Our search covers 8 crystals that contain indium. The target is a formation energy of 0.2426 eV/atom with a tolerance of 0.0400 eV/atom. Each step is one calculation with SevenNet-l3i5 in SevenNet.

The mean atomic mass is already known for every candidate. It is listed below.

```
candidate     structure  mean atomic mass (u)
InCu2Au           F-43m                109.72
AlIn3P4           P-43m                 61.92
In2O3              Pbcn                 55.53
InCoAu2            P3m1                141.92
InPt5Si          P4/mmm                159.76
La3InN            Pm-3m                109.11
Al2GaInSbAs3         P1                 73.13
Y3GaInN5            R3m                 52.13
```

We can make use of earlier results for crystals that contain indium. In those, the mean atomic mass and the formation energy mostly rise together, so a higher mean atomic mass points to a higher formation energy. We begin with InCu2Au. Its formation energy comes out as −0.0050 eV/atom. The value is below the target. We therefore choose InCoAu2, which has a higher mean atomic mass of 141.92 u, and obtain 0.2633 eV/atom. We are now within the tolerance, so this is the crystal the search was meant to find.